### Search over pressure for a prescribed lattice parameter a of AlGaInP3 (Cm)

We sought the pressure at which the lattice parameter a of AlGaInP3 (Cm) reaches 13.1161 Å, within 0.0100 Å, using r2SCAN calculations in GPAW. Runs are available at 0, 1, 2 and 4 GPa and at no other settings.

The initial setting of 2 GPa results in 13.0634 Å. Because pressure usually shortens the lattice parameters, a result that is too low points towards 1 GPa. The calculation at that setting gives 13.1121 Å. This lies within the tolerance, and the search ends here.